At what biaxial strain in the (0001) plane does AlGaIn2O6 (P-6m2) reach a band gap of 2.11 eV, within 0.01 eV? To find out, I run calculations with rSCAN in GPAW 26.7.0. The crystal structures had been relaxed with PBE before these calculations. The setup allows runs at -0.5, 0, +0.5 and +1 %, with no settings in between or beyond these.

At 0 % the result is 2.16 eV. The value is too high, but one point does not show the direction. I try +1 % next, which gives 2.07 eV. From the last two runs, a linear estimate gives +0.56 %. The closest setting available is +0.5 %, and it gives 2.11 eV. The result is within the tolerance, so no further runs are needed. The search took three runs in total.